At which biaxial strain in the (001) plane does the effective hole mass of Ba2CaAs2 (Cmc2_1) reach 0.483 mₑ, within 0.010 mₑ? Calculations with PBE+D3 in SIESTA 5.4.2 answer this. The geometries come from an earlier relaxation with PBEsol. Calculations are available only at 0, +1.2, +2.4 and +3.6 %.

The first run, at +2.4 %, gives 0.547 mₑ. This is too high. One run does not show which way to go. A second run is made at +3.6 %. It gives 0.654 mₑ.

A straight line through the last two runs reaches the target at about +1.7 %. The nearest available setting is +1.2 %. It gives 0.480 mₑ. This is within the tolerance, and the search ended.